# How strain along [0001] under uniaxial stress controls the density of Si6Ge7Sn (R3m)

For Si6Ge7Sn (R3m), the density depends on strain along [0001] under uniaxial stress. Which value gives 4.20 g/cm³, within 0.01 g/cm³? PBEsol calculations in VASP decide. The choice of settings is fixed. Calculations can be done at -1, 0, +1 and +2 %, and at no other values.

Run one is at 0 %. It yields 4.26 g/cm³. Our value is too high. Because stretching a crystal usually lowers its density, the search moves toward +2 %. That run gives 4.20 g/cm³. It meets the tolerance. In total the search took two runs.